## Pressure as a means of setting the maximum zone-centre phonon frequency without LO shift of CO2 (rutile)

The following runs, performed with HSE06+D3 in VASP 6.6.1, seek the pressure that brings the maximum zone-centre phonon frequency without LO shift of CO2 (rutile) to 2434.21 cm⁻¹, with a tolerance of 0.60 cm⁻¹. Calculations are available only at the following settings: 0, 1, 2 and 4 GPa.

The initial setting is 2 GPa, and the corresponding result is 2436.27 cm⁻¹. Being too high, this value calls for a second run, since the direction cannot be inferred from one point. At 0 GPa the result is 2431.31 cm⁻¹.

Linear estimation from the two latest results suggests a setting of about 1.2 GPa. The nearest one available, 1 GPa, returns 2433.92 cm⁻¹. This is close enough to the target of 2434.21 cm⁻¹ to satisfy the tolerance. The search therefore ends, having required three runs.